### The band gap of crystals that contain gallium: a search for a given value

Which of 11 crystals that contain gallium has a band gap of 1.85 eV, within 0.09 eV, is examined here with PBE0 in the unnamed code, the band gap being calculated for one candidate at a time.

For all candidates the mean atomic mass is available beforehand, as given below.

<table>
<tr><th>candidate</th><th>mean atomic mass (u)</th></tr>
<tr><td>GaN (zinc blende)</td><td>41.87</td></tr>
<tr><td>TlGaSe2 (C2/c)</td><td>108.01</td></tr>
<tr><td>GaAl3As4 (Amm2)</td><td>56.29</td></tr>
<tr><td>GaF (CsCl type)</td><td>44.36</td></tr>
<tr><td>Ga2O3 (C2/m)</td><td>37.49</td></tr>
<tr><td>GaIn3P4 (P-4m2)</td><td>67.26</td></tr>
<tr><td>GaAlAs2 (R3m)</td><td>61.64</td></tr>
<tr><td>Al2GaP3 (P3m1)</td><td>36.10</td></tr>
<tr><td>GaGeTe (R-3m)</td><td>89.98</td></tr>
<tr><td>GaAlP2 (P-4m2)</td><td>39.66</td></tr>
<tr><td>Ga3BAs4 (Amm2)</td><td>64.96</td></tr>
</table>

In earlier results for crystals that contain gallium, crystals with a higher mean atomic mass were mostly found to have a smaller band gap, and this was taken into account in choosing the next candidate.

1. Calculation of GaAlAs2 as the first candidate yields 2.32 eV.
2. This result is too high, so a crystal with a higher mean atomic mass is taken next: GaIn3P4, with a mean atomic mass of 67.26 u. It gives 2.17 eV.
3. To lower the result, a crystal with a higher mean atomic mass is selected: GaGeTe (89.98 u). Its calculation yields 1.52 eV.

After three runs, the search was concluded without a match. A mean atomic mass between 67.26 u and 89.98 u is indicated for the sought crystal by the guiding rule and the data collected, but no untried candidate lies within that range. The nearest result was that of GaIn3P4, 2.17 eV.